## What strain along [001] under uniaxial stress gives Ca2CdGe (Fmmm) the volume per atom we are after

Our target is a volume per atom of 25.652 Å³ for Ca2CdGe (Fmmm), within 0.020 Å³, and the setting to vary is the strain along [001] under uniaxial stress. Each run is a PET-OMat-S calculation in UPET. Any answer has to come from a short list, since runs are available at -1, 0, +1 and +2 % and nowhere in between.

The opening run is made at +2 % and returns 25.965 Å³.
So far the value is too high. Since stretching a crystal usually gives it more volume, the next setting to try is +1 %, which gives 25.913 Å³.
Since the last step helped but did not reach the target, the following run is further along, at 0 %, with a result of 25.783 Å³.
If the last two results are joined by a straight line, the target lies at about -1.0 %. The nearest setting available, -1 %, gives 25.642 Å³.
The result is within the tolerance, so the search finishes after four runs.